**A search among crystals that contain tungsten for a prescribed formation energy**

The target is a formation energy of 0.1834 eV/atom, within 0.0400 eV/atom, among 11 crystals that contain tungsten. The formation energy is obtained for one candidate at a time from PBEsol calculations in Quantum ESPRESSO 7.5. The known mean atomic masses of the candidates are listed in the table below.

| candidate | mean atomic mass (u) |
|---|---|
| TiNiWMo (F-43m) | 97 |
| HfV2WSi4 (Pm) | 72 |
| NbCrW2C4 (Pmm2) | 70 |
| AgW6 (Fmmm) | 173 |
| TiWTe8 (P422) | 125 |
| TiVWC (P6_3mc) | 74 |
| Nb2W (I4/mmm) | 123 |
| CoPtW6 (P4/mmm) | 170 |
| W3Si5Ge (Fmm2) | 85 |
| Ta4CrW3N8 (P3m1) | 90 |
| ZrHfW2N4O4 (Cm) | 63 |

Earlier results for crystals that contain tungsten show that those with a higher mean atomic mass mostly have a higher formation energy. This guides the choice of candidates. The search begins with HfV2WSi4, which gives -0.4182 eV/atom. With the value too low, Nb2W is chosen next for its higher mean atomic mass of 123 u. Its result is -0.0391 eV/atom. This is too low, so a crystal with a higher mean atomic mass is taken next: TiWTe8, whose mean atomic mass is 125 u. It gives -0.2017 eV/atom. Contrary to expectation from the rule of thumb, the result for TiWTe8 moved away from the target. The mean atomic mass is thus only a partial guide, and the search goes on. As the value falls short of the target, the next candidate is chosen with a higher mean atomic mass. This is CoPtW6 (170 u), which yields 0.1215 eV/atom. Since the value is too low, a candidate with a higher mean atomic mass follows, namely AgW6 with 173 u. The calculation gives 0.1799 eV/atom. This crystal is therefore the one sought, and the search ends.